The strain along [001] under uniaxial stress that brings InAs (zinc blende) to the wanted mean nearest-neighbour distance

For InAs (zinc blende), I look for the strain along [001] under uniaxial stress at which the mean nearest-neighbour distance comes to 2.658 Å, within 0.001 Å, using PBE+D3 in Quantum ESPRESSO 7.5. Keep in mind that the setup allows -2, -1, 0, +1 and +2 % and nothing else.

The first result, at 0 %, is 2.652 Å.

At this point the result is too low, and stretching a crystal usually moves its atoms apart. That points to +1 %, and the run there gives 2.655 Å.

A straight line through the last two runs reaches the target at about +2.0 %. The nearest setting available is +2 %, and it gives 2.658 Å.

This meets the target 2.658 Å within the tolerance, so no further runs are needed.